For ZrO2 (P4_2/nmc), the question was at which biaxial strain in the (110) plane its static permittivity would equal 51, within 2. It was answered with PBE calculations run in VASP. The settings open to the runs were limited to -3.6, -2.4, -1.2 and 0 %.

The first calculation was done at 0 % and gave 92. Because the first run had already used an extreme setting and its value was too high, the search could only move in one direction. The next run used -2.4 %, which gave 51. This met the target within the tolerance. In all, two runs were made.